My goal was a minimum direct gap of 0.369 eV for AlGa2SbAs2 (Imm2), within 0.009 eV, by adjusting the strain along [100] under uniaxial stress. I did the calculations in VASP at the PBEsol level. I can't choose the setting freely. The runs can be done at -2.25, -1.5, -0.75 and 0 % and at no other values.

At -2.25 %, the first result was 0.295 eV. The value from my first run was too low, and that run had used the last setting available in that direction. That left one side only, so I tried -0.75 % and got 0.389 eV.

Since the runs at -2.25 % and -0.75 % bracket the target, I went to -1.5 % in between and got 0.345 eV. I ended without a setting that works. -1.5 % and -0.75 % are adjacent settings whose results bracket 0.369 eV, yet both miss the tolerance. -0.75 % comes closest at 0.389 eV, and interpolating linearly puts the target near -1.09 %.

For reference, this table lists every run from above in the order it was made.

```
strain (%)  minimum direct gap (eV)
-2.25                         0.295
-0.75                         0.389
-1.5                          0.345
```